Using PBE in the unnamed code, I looked for the biaxial strain in the (001) plane that brings the volume per atom of WSnS4 (Imma) to 23.960 Å³, to within 0.020 Å³. I should say that runs are possible at 0, +0.5, +1 and +1.5 % and at nothing in between.

The first run, at 0 %, gave 23.803 Å³. Up to now the value is too low. It is known that stretching a crystal usually gives it more volume. Following that, the search moves on to +1 %, where the result is 24.126 Å³. A straight line through the last two runs reaches the target at about +0.49 %. The nearest setting available is +0.5 %, which gave 23.965 Å³. That meets the target within the tolerance, so there was no need to go further. In all, the search used three runs.